Screening crystals of space group R-3m by mean nearest-neighbour distance

Which of 11 crystals of space group R-3m has a mean nearest-neighbour distance of 3.00 Å, within 0.03 Å? The mean nearest-neighbour distance is calculated one candidate at a time with PBE in VASP 6.6.1.

Known values of the mean atomic mass for all candidates:

```
candidate,mean atomic mass (u)
HfTa2Nb2C5,79
ScAlBi2,122
LaNd,142
Ni3Pd2,78
Y4MgScFe2,67
SiGeO4,27
TaNbSi2,83
CdPbSe2,119
Ag2PSe,81
NaInF4,36
RbKCd2O3,57
```

For crystals of space group R-3m, a higher mean atomic mass mostly goes with a larger mean nearest-neighbour distance. The choice of candidate follows this.

1. HfTa2Nb2C5 is calculated first. The mean nearest-neighbour distance is 2.25 Å.
2. The value is below the target, so we pick a higher mean atomic mass. ScAlBi2 has 122 u and gives 2.98 Å.

That is within the tolerance, so this crystal is the one sought. The search took two runs.